### Searching crystals of four elements for a chosen formation energy

The task is to find which of 10 crystals of four elements has a formation energy of −0.4488 eV/atom, within 0.1000 eV/atom. We shall calculate the formation energy with PBEsol in VASP, taking one candidate after another.

Earlier calculations provide the following values of the mean nearest-neighbour distance for the candidates.

| candidate | mean nearest-neighbour distance (Å) |
|---|---|
| LiCoPO4 (I-4) | 1.67 |
| KLaHf2O6 (I-42m) | 2.17 |
| Mg2Al3InO8 (R-3m) | 1.95 |
| GeSnSb2Te5 (Cm) | 2.92 |
| ZnHgTeS (P4/mmm) | 2.73 |
| CdGeCO (R3m) | 2.01 |
| Hf2SiGeO8 (P2/m) | 1.89 |
| TaNbCN (P31m) | 2.23 |
| Ta3Nb3AsP5 (Cm) | 2.52 |
| Co2PdRuSi8 (P2/m) | 2.30 |

We can use earlier results for crystals of four elements here: those with a larger mean nearest-neighbour distance mostly have a higher formation energy, so this guides the choice.

The search starts with GeSnSb2Te5, for which we obtain −0.1035 eV/atom.

The result is above the target, so the next candidate should have a smaller mean nearest-neighbour distance. We choose ZnHgTeS, with 2.73 Å, and get −0.0649 eV/atom.

With ZnHgTeS, we have moved away from the target despite the rule of thumb. The mean nearest-neighbour distance alone does not decide the result, and we carry on searching. We are above the target, so we go to Co2PdRuSi8, whose mean nearest-neighbour distance is smaller at 2.30 Å. This gives −0.4545 eV/atom.

The result is near enough to −0.4488 eV/atom, and this crystal is the one we wanted.